### Selecting one of the films that contain cobalt by net spin moment per atom

The aim was to find, among 10 films that contain cobalt, one whose net spin moment per atom is 2.01 μB to within 0.07 μB. I used PBEsol in VASP and calculated one candidate at a time.

Values of the density of states near the Fermi level from earlier calculations are available for all candidates. They are listed here.

```
candidate,crystal structure,film,DOS within 0.2 eV of the Fermi level (states/eV per atom)
Al2CoCu(110),P4/mmm,8.1 Å,0.532
Fe2CoPt(110),Pmmm,4.2 Å,0.947
Co3Ni(110),P4/mmm,6.9 Å,1.222
CoAu(111),–,"8 Å, Au at the surface",0.418
InCoAuBi(010),Pmn2_1,14.2 Å,0.780
Co6Ir(10-11),R-3,8.3 Å,1.344
KMnCoAs2(100),I-4m2,3.8 Å,0.511
VCo2Sn(110),Heusler,6.3 Å,1.177
FeCo3(100),P2/m,8.4 Å,1.125
Co4AgPd(110),–,"7 Å, Ag at the surface",0.915
```

I relied on a trend seen in earlier results for films that contain cobalt: where the density of states near the Fermi level is higher, the net spin moment per atom is mostly larger as well.

The first candidate is CoAu(111), and its net spin moment per atom comes out as 0.83 μB.

That is too low, so I turned next to a crystal with a higher density of states near the Fermi level: Fe2CoPt(110), whose density of states near the Fermi level is 0.947 states/eV per atom. It gives 2.02 μB.

This is the crystal sought, with a value that matches 2.01 μB within the tolerance.